Target: a density of 4.947 g/cm³ for Li2Fe3TeO8 (P6_3mc), within 0.010 g/cm³. The pressure is varied, and each run is calculated with PBE in VASP. Runs can be made at 0, 1.5, 3 and 4.5 GPa and at no other settings.

At 0 GPa, the first run yields 4.779 g/cm³. The value so far is too low. Since pressure raises the density, the next setting is 1.5 GPa, which gives 4.848 g/cm³. A straight line through the two latest results meets the target near 3.7 GPa, so 3 GPa is run next. It gives 4.941 g/cm³. The result meets the target of 4.947 g/cm³ within tolerance, so the search stops here, after three runs.